With PBE in VASP 6.6.1, 12 crystals that contain platinum are calculated one at a time until a volume per atom within 0.4 Å³ of 16.2 Å³ is found. Below is the known mean atomic mass of every candidate.

```
candidate   structure  mean atomic mass (u)
MnPtO2         P4/mmm                 70.50
SrPd3Pt2         Cmmm                132.84
Zr4CoPt15      P4/mmm                167.50
LiPt          WC type                101.01
CoCuAuPt         Pmm2                128.63
Zr6Ga2Pt        P-62m                 97.99
V6FePt           Pm-3                 69.57
Na2PtC2         P-3m1                 53.02
PdPtTe2         P-3m1                139.18
PtO2             Pnnm                 75.69
MnFeNi4Pt2      P-4m2                 91.96
TiPt        CsCl type                121.47
```

Among crystals that contain platinum, earlier calculations indicate that a higher mean atomic mass usually goes with a larger volume per atom, and the search is guided accordingly.

The search starts with PtO2, which gives 11.1 Å³.

Too low. Moving to a higher mean atomic mass, the search takes TiPt, whose mean atomic mass is 121.47 u, and obtains 16.0 Å³.

This crystal meets the target of 16.2 Å³, which concludes the search after two runs.